Using PBE in VASP, I went through 8 crystals of three elements one at a time to find one with a mean nearest-neighbour distance of 2.64 Å, allowing 0.02 Å. Each candidate's mean atomic mass was known in advance and is given here.

<table>
<tr><th>candidate</th><th>mean atomic mass (u)</th></tr>
<tr><td>NiCuSn (I4/mmm)</td><td>80.32</td></tr>
<tr><td>KInPt (half-Heusler)</td><td>116.33</td></tr>
<tr><td>CdPd5As (P4/mmm)</td><td>102.78</td></tr>
<tr><td>Au5Pb2O6 (P-31m)</td><td>115.02</td></tr>
<tr><td>WPb3S6 (Fm-3m)</td><td>99.78</td></tr>
<tr><td>Ti5CN4 (R-3m)</td><td>30.74</td></tr>
<tr><td>TaSiC2 (P-4m2)</td><td>58.26</td></tr>
<tr><td>In4As3P (R3m)</td><td>89.38</td></tr>
</table>

For crystals of three elements, a higher mean atomic mass had mostly gone with a larger mean nearest-neighbour distance in earlier results. I chose candidates with that in mind. The search began with KInPt, for which I got 3.03 Å. The result was above the target, so the next candidate needed a lower mean atomic mass. I chose NiCuSn (80.32 u), which gave 2.56 Å. From a linear estimate based on the last two results, the target corresponded to a mean atomic mass of roughly 86.45 u. The closest remaining candidate was In4As3P, at 89.38 u, which gave 2.64 Å. In4As3P met the target with 2.64 Å, after three runs.